We sought which of 12 crystals that contain aluminium has an estimated Vickers hardness of 6.0 GPa, within 0.1 GPa, calculating the estimated Vickers hardness one candidate at a time with PET-MAD-S 1.6 in UPET. Earlier calculations provide the bulk modulus for every candidate, as summarized below.

```
candidate	bulk modulus (GPa)
Al3InSb2P2 (Pmm2)	60.22
AlGa2AsN2 (C222_1)	132.76
Al4AsP3 (P-4m2)	76.19
Al3In3Sb2AsP3 (P1)	59.44
GaAlAs2 (P-4m2)	66.58
Al2GaIn2Sb5 (R3m)	46.69
Al4As3P (R3m)	70.51
Al2Ga3Sb2As3 (Imm2)	58.82
Al5GaSb5As (Pmm2)	52.92
Al5As4P (R3m)	69.96
Al4Sb2AsP (Cm)	60.57
AlIn2Sb2P (P3m1)	51.53
```

In earlier results for crystals that contain aluminium, crystals with a higher bulk modulus mostly had a higher estimated Vickers hardness as well, which guides the selection here.

For the first candidate, AlIn2Sb2P, the calculation gives 3.5 GPa.

Since the result falls short of the target, we moved to a higher bulk modulus and calculated Al4As3P (70.51 GPa), obtaining 6.2 GPa.

On a linear estimate, the target should be met at a bulk modulus near 69.10 GPa. Al5As4P, with a bulk modulus of 69.96 GPa, is the nearest of the remaining crystals and gives 6.2 GPa.

As the result is too high, GaAlAs2 was taken next because of its lower bulk modulus, 66.58 GPa, and it gives 6.0 GPa.

With this result, the search has found the crystal it was looking for, after four runs.